### Films with (11-20) faces: search for a prescribed surface energy

Calculations with PET-MAD-S 1.6 in UPET are carried out on 15 films with (11-20) faces, one at a time, to find one with a surface energy of 0.33 J/m², within 0.05 J/m². Earlier calculations provide the mean nearest-neighbour distance for every candidate, as summarised in the following table.

| candidate | crystal structure | film | mean nearest-neighbour distance (Å) |
|---|---|---|---|
| NaTlF2(11-20) | R-3m | 7.0 Å | 2.265 |
| ZrSiC2(11-20) | R3m | 8.2 Å | 1.931 |
| SiPbC2(11-20) | R3m | 6.8 Å | 1.829 |
| CdHgSeS(11-20) | P3m1 | 8.5 Å | 2.525 |
| AlGa2In2Sb5(11-20) | R3m | 9.0 Å | 2.698 |
| ZnHg4S5(11-20) | R3m | 6.2 Å | 2.429 |
| Al3In2As2P3(11-20) | R3m | 4.0 Å | 2.363 |
| AlInO3(11-20) | R3c | 5.2 Å | 1.907 |
| SnPbSeS(11-20) | R3m | 4.3 Å | 2.665 |
| Sb(11-20) | R-3m | 8.7 Å | 2.878 |
| PbSbAsO6(11-20) | P312 | 7.8 Å | 1.887 |
| Ga3As2N(11-20) | P3m1 | 5.6 Å | 2.166 |
| ZnAlInO4(11-20) | R3m | 8.2 Å | 1.903 |
| YSc2AlN4(11-20) | R3m | 7.9 Å | 2.079 |
| Sn2SeS(11-20) | R-3m | 4.2 Å | 2.656 |

For films with (11-20) faces, previous results indicate that the surface energy is mostly lower where the mean nearest-neighbour distance is larger. The next candidate is chosen on this basis.

1. The search begins with SnPbSeS(11-20). Its surface energy is calculated to be 0.16 J/m².
2. Since the result falls short of the target, the next candidate should have a smaller mean nearest-neighbour distance. CdHgSeS(11-20), at 2.525 Å, is selected and yields 0.25 J/m².
3. On a linear estimate from the last two results, the target corresponds to a mean nearest-neighbour distance of about 2.401 Å. The candidate nearest to this is ZnHg4S5(11-20), at 2.429 Å, and the calculation gives 0.30 J/m².

This crystal meets the criterion, and no further candidates need to be examined.